Search for a target effective hole mass among crystals of space group R-3m

This section searches 13 crystals of space group R-3m for one whose effective hole mass is 0.757 mₑ, within 0.070 mₑ. Each candidate is calculated separately with GLLB-SC in GPAW 26.7.0. The structures used here had been relaxed previously with a separate method, r2SCAN.

For each candidate, the band gap has been determined in earlier calculations:

| candidate | band gap (eV) |
|---|---|
| SrMgTe2 | 3.45 |
| HfGe5N8 | 2.00 |
| TlBiSe2 | 0.80 |
| CaSnN2 | 1.41 |
| CaAs2C | 1.13 |
| Mg2TeSe | 1.90 |
| Hf5GeN8 | 1.95 |
| YTlS2 | 2.82 |
| InCuO2 | 1.57 |
| ScTlSe2 | 1.50 |
| CaP2C | 1.46 |
| Ba2NCl | 2.76 |
| MgCN2 | 6.24 |

In selecting candidates, use was made of the observation that crystals of space group R-3m with a larger band gap mostly have a larger effective hole mass, according to earlier results.

The first candidate is CaP2C, with a calculated effective hole mass of 0.347 mₑ.

Since the result is too low, Hf5GeN8 is chosen next for its larger band gap of 1.95 eV. Its calculated value is 0.802 mₑ.

This crystal is therefore the one sought.